## Crystals that contain gallium: screening by band gap

Target: a band gap of 1.90 eV (within 0.20 eV) among 10 crystals that contain gallium. Candidates are calculated one at a time with r2SCAN+D4 using the unnamed code.

For each candidate, the formation energy is known from earlier calculations:

| candidate | structure | formation energy (eV/atom) |
|---|---|---|
| GaAlP2 | Pmn2_1 | -0.627 |
| AlGaO3 | R32 | -2.736 |
| AlGa4InAs6 | R3 | -0.442 |
| Ga2Te5 | I4/m | -0.289 |
| Ga6AsPN4 | P3m1 | -0.351 |
| AlGaS3 | R3c | -1.013 |
| Ga2TeS2 | I4_1md | -0.737 |
| LuGaO3 | R-3 | -2.941 |
| GaCuO2 | P3m1 | -1.188 |
| Ga2AsP | R3m | -0.477 |

In earlier results for crystals that contain gallium, those whose formation energy is higher mostly have a smaller band gap. The selection follows this rule, restricted to crystals that contain gallium.

The search begins with Ga2TeS2, whose band gap comes out at 2.48 eV. Too high: the search moves to a higher formation energy, choosing Ga6AsPN4 (-0.351 eV/atom). The result is 0.00 eV. Drawing a straight line through the last two results gives a formation energy near -0.647 eV/atom. GaAlP2, with -0.627 eV/atom, is the closest left and gives 1.87 eV. This crystal is the one that was looked for. No further candidates are checked.